We sought the crystal among 9 crystals of space group I4/mmm that contain oxygen whose band gap is 2.12 eV, within 0.10 eV. The band gap was calculated for one candidate at a time with LDA in GPAW. The calculations used structures that had previously been relaxed with PBEsol. The following table lists the mean atomic mass, which is known for every candidate.

```
candidate,mean atomic mass (u)
InCd2SbO2,82
Ta2O5,63
SrO2,40
Rb2HgO2,81
Bi2SO2,96
K3Re2Br10O,82
Mg2ZnO3,27
SrLi2Ta2O7,48
HfSn2O6,57
```

Among crystals of space group I4/mmm that contain oxygen, a higher mean atomic mass mostly goes with a smaller band gap, according to earlier results. We use this to guide the search. We started with K3Re2Br10O, which gave 0.00 eV. The value was too low. The next candidate, SrO2, has a lower mean atomic mass of 40 u, and it gave 2.74 eV. Drawing a straight line through the last two results gives a mean atomic mass of about 50 u for the target. We chose SrLi2Ta2O7, at 48 u, and obtained 2.07 eV. It is therefore the crystal that was looked for. The search required three runs.